Objective: find the biaxial strain in the (0001) plane at which the mean nearest-neighbour distance of AlBSb2 (R3m) reaches 2.389 Å within 0.001 Å. Each run is an r2SCAN calculation in GPAW. Runs are available only at the following settings: 0, +0.75, +1.5 and +2.25 %.

At +0.75 %, the calculated value is 2.395 Å.

Because stretching a crystal usually moves its atoms apart, and the value obtained so far is too high, the search moves to 0 %. This run gives 2.389 Å. The result agrees with the target of 2.389 Å within the tolerance. The search is complete after two runs.